# Finding a target band gap among crystals that contain oxygen

This part of the data set asks which of 10 crystals that contain oxygen has a band gap of 4.959 eV, within 0.200 eV. The band gap is calculated for one candidate at a time with PBE in VASP. All crystal structures in this set come from an earlier relaxation with r2SCAN. For every candidate, the mean atomic mass is already known. It is given in the following table.

```
candidate           structure  mean atomic mass (u)
In2O3                    Ia-3                    56
SrZr2PbO6              P4/mmm                    57
LaAgO3       cubic perovskite                    59
HfNb3O8                  Imm2                    49
ScAsO4                    I-4                    31
Nb3SnPb2O9              P-3m1                    64
V2Pb3O7                I4/mmm                    70
MgSb2O6              P4_2/mnm                    40
Si3GeO8                    P3                    24
La3Y3Nb2O14                C2                    50
```

Among crystals that contain oxygen, earlier results suggest that the band gap mostly falls as the mean atomic mass rises. The search uses this to choose the next candidate. The search begins with Nb3SnPb2O9, which gives 0.000 eV. To bring the result up, the search picks a crystal with a lower mean atomic mass: Si3GeO8 (24 u). It gives 4.835 eV. This crystal meets the target of 4.959 eV, which ends the search.